Our aim was to tune the share of S replaced by Se until the electron affinity of PtSnS4 (single layer) came within 0.010 eV of 4.740 eV. All runs were done in GPAW with PBEsol. Only the settings 0, 25, 50, 75 and 100 % were possible for the runs.

The run at 75 % comes out at 4.686 eV. Since this is too low and we do not yet know which way the value changes, we also ran 100 %, which gives 4.657 eV. Drawing a straight line through the last two results puts the target near 28 %, so we ran the closest available setting, 25 %, and got 4.826 eV. The runs at 25 % and 75 % enclose the target. At 50 %, between them, the result is 4.738 eV. We stopped here, since this result is within the tolerance. In total the search took four runs. An interpolation between the runs puts the exact value of 4.740 eV at about 49.4 %.